Band gap of SiO2 (P6_3/mmc) as a function of pressure

The band gap of SiO2 (P6_3/mmc) was to be brought to 5.425 eV, within 0.007 eV, by choice of the pressure. The runs used PBE in VASP 6.6.1. No runs were possible between or beyond the listed settings, which were 0, 2, 4 and 6 GPa.

The first run, at 0 GPa, gave 5.367 eV. With the first run already at the end of the available settings and its result too low, only one side was left to search. The run at 2 GPa followed and gave 5.421 eV. The value lay within the tolerance, which ended the search.